### Finding the biaxial strain in its plane that gives WS2 (single layer) a target mean nearest-neighbour distance

Here we search for the biaxial strain in its plane that brings the mean nearest-neighbour distance of WS2 (single layer) to 2.4185 Å within 0.0010 Å, using r2SCAN in GPAW 26.7.0. The available settings are -0.8, 0, +0.8 and +1.6 %, and no others can be used for a run.

We start at 0 % and obtain 2.4092 Å. So far the result is too low. We know that stretching a crystal usually moves its atoms apart, and this tells us which side to move to. The next setting is +0.8 %, and it gives 2.4150 Å. Drawing a straight line through the last two points, we expect the target at about +1.28 %. At +1.6 %, the nearest setting we can use, the result is 2.4210 Å. Neither +0.8 % nor +1.6 % comes within the tolerance, although the target of 2.4185 Å lies between their results. The closest is +1.6 %, with 2.4210 Å. A straight line between the two results reaches 2.4185 Å at about +1.27 %.

The table below lists every run described above, in the order in which it was made.

| strain (%) | mean nearest-neighbour distance (Å) |
|---|---|
| 0 | 2.4092 |
| 0.8 | 2.4150 |
| 1.6 | 2.4210 |